The aim is to find the biaxial strain in the (001) plane at which Al2Ga2As3P (P-4m2) has a volume per atom of 21.97 Å³ to within 0.02 Å³. Each run is an r2SCAN calculation in the unnamed plane-wave code. Calculations are available only at -1, -0.5, 0, +0.5 and +1 %.

Starting from 0 % gives 22.20 Å³. Because stretching a crystal usually gives it more volume, a value that is too high points to -0.5 % as the next setting. That run gives 22.09 Å³.

A straight line through the last two results puts the target near -1.05 %. We run the nearest available setting, -1 %, and get 21.96 Å³. With the result this close to 21.97 Å³, within the tolerance, no further runs are needed. The search took three runs.